Among 9 crystals of two elements, find one with a Debye temperature of 337 K (tolerance 10 K). Calculations: SevenNet-0 in SevenNet, one candidate per run. Candidates and their known mean atomic mass:

| candidate | mean atomic mass (u) |
|---|---|
| MnIr (P4/mmm) | 123.58 |
| Ta3Au (Pm-3n) | 184.95 |
| ZrO2 (P4_2/nmc) | 41.07 |
| AlCu (R-3m) | 45.26 |
| PdTe (NiAs type) | 117.01 |
| NiGe (CsCl type) | 65.66 |
| Zr3Au4 (R-3) | 151.65 |
| Fe5Ni3 (Cmmm) | 56.91 |
| InP (zinc blende) | 72.90 |

Among crystals of two elements, those with a higher mean atomic mass have mostly had a lower Debye temperature in earlier results. That guides which candidate to try.

Starting with Zr3Au4: 148 K. Fell short. Next, NiGe, whose mean atomic mass is lower at 65.66 u, gives 100 K. That went against the rule of thumb: NiGe is further from the target, so more than the mean atomic mass matters. As the value fell short of the target, ZrO2, whose mean atomic mass is lower at 41.07 u, was calculated next and gave 385 K. A linear estimate from the last two points gives a mean atomic mass of about 45.21 u. AlCu (45.26 u) is nearest and gives 335 K. That is the one, so no further candidates need to be checked.